## Crystals of three elements with a given minimum direct gap

Among 14 crystals of three elements, one with a minimum direct gap of 3.58 eV within 0.20 eV is sought. SCAN+rVV10 calculations in VASP treat one candidate at a time. For each candidate, the volume per atom is known from earlier calculations:

| candidate | structure | volume per atom (Å³) |
|---|---|---|
| YAgO2 | R-3m | 16.286 |
| AlIn3P4 | P3m1 | 24.054 |
| ScSiS3 | P-31m | 21.394 |
| SrHfO3 | I4/mcm | 13.406 |
| HfSiO4 | I4_1/amd | 10.554 |
| LiScO2 | I4_1/amd | 10.035 |
| MgCN2 | R-3m | 10.636 |
| Al3AsP2 | P-4m2 | 21.105 |
| KNbO3 | R3m | 12.860 |
| Sn4TeS7 | P3m1 | 24.485 |
| Ga3AsP2 | I-4m2 | 20.879 |
| CsNbO3 | P4mm | 17.690 |
| KTaO3 | cubic perovskite | 12.596 |
| In3AsP2 | P-4m2 | 26.232 |

Within crystals of three elements, earlier data link a larger volume per atom with a smaller minimum direct gap in most cases. This guides the choice, and the rule is not applied beyond crystals of three elements.

Starting with SrHfO3, the calculated minimum direct gap is 4.66 eV. This is too high, so a crystal with a larger volume per atom is next: YAgO2, with 16.286 Å³. It gives 3.41 eV. The search stops here, since this crystal meets the target. Total: two runs.